Search among crystals that contain bismuth for a given band gap

Using r2SCAN in the unnamed plane-wave code, candidates from 10 crystals that contain bismuth are calculated in turn to find a band gap of 3.52 eV, within 0.10 eV. Earlier calculations give the formation energy of every candidate:

```
candidate,structure,formation energy (eV/atom)
InBiO3,R3c,-1.535
Sr3BiAs,Pm-3m,-1.081
Ca2NbBiO6,Amm2,-2.571
NbPb2BiO6,Amm2,-1.784
Li2MgBi,P4/mmm,-0.391
BiTeF,P6_3mc,-1.204
Pb4Bi2PN,Amm2,0.279
Sr2SnBiP2,P4mm,-0.825
Lu2BiN,P4/nmm,-1.444
CaHgBiF,P4/nmm,-1.626
```

Earlier results for crystals that contain bismuth show that those with a higher formation energy mostly have a smaller band gap. This guides the choice.

1. First candidate: BiTeF, with a band gap of 1.51 eV.
2. That is below the target, so the next candidate should have a lower formation energy: Ca2NbBiO6, whose formation energy is -2.571 eV/atom. It gives 3.49 eV.

Close enough to 3.52 eV, so this crystal is the one looked for.